Finding the strain along [110] under uniaxial stress that gives ZnS (zinc blende) the volume per atom we want

Which strain along [110] under uniaxial stress gives ZnS (zinc blende) a volume per atom of 19.36 Å³, to within 0.01 Å³? We find out by calculating with PBE+D3 in SIESTA. The settings we can actually compute are -1, 0, +1 and +2 %, and that is the full list.

Running first at +1 %, we get 19.43 Å³. Right now we are too high. Here the physics helps: stretching a crystal usually gives it more volume. That points us to 0 %, which gives 19.36 Å³. That is within the tolerance, so we stop here after two runs.